### How the strain along [0001] under uniaxial stress controls the transverse strain of MgZnO2 (P3m1)

Here the task is to find which strain along [0001] under uniaxial stress gives MgZnO2 (P3m1) a transverse strain of 0.53 %, within 0.05 %, and rigid-ion Morse calculations in LAMMPS 22 Jul 2025 do the work. Now, runs can be done at -1.5, -0.75, +0.75 and +1.5 %, but not at any other setting.

We start at +1.5 %, which gives -0.52 %.

What we have so far is too low. Physics helps here: a crystal that is stretched in one direction usually shrinks across it. Following that, the next setting is -0.75 %, and it gives 0.25 %.

Drawing a straight line through the last two points puts the target near -1.57 %, so we go to -1.5 %, the closest available setting, and get 0.52 %.

So -1.5 % is the setting we were after, with 0.52 % against a target of 0.53 %. That took three runs.